Target: a density of 7.7 g/cm³, within 0.2 g/cm³. Candidates: 10 crystals that contain niobium. I calculate them one by one with RPBE, in SIESTA. I already have the mean atomic mass for each candidate. It is listed here:

| candidate | structure | mean atomic mass (u) |
|---|---|---|
| TaNbC | R3m | 95 |
| NbAlRu2 | Heusler | 81 |
| NbWMo2 | Imm2 | 117 |
| NbC | rock salt | 52 |
| NbO2 | P4_2/mnm | 42 |
| NaNbO3 | R3c | 33 |
| TaNbAsP | Imm2 | 95 |
| TaNbAsP | Pmm2 | 95 |
| Ta2NbVO10 | Pm | 48 |
| Sr2TiNbO6 | P4/mmm | 41 |

Earlier results for crystals that contain niobium show that those with a higher mean atomic mass mostly have a higher density. I use this to choose candidates.

1. I begin with TaNbC and get a density of 11.0 g/cm³.
2. That is above the target. Next is NbC, with a lower mean atomic mass of 52 u. Result: 7.6 g/cm³.

This crystal fits, which ends the search.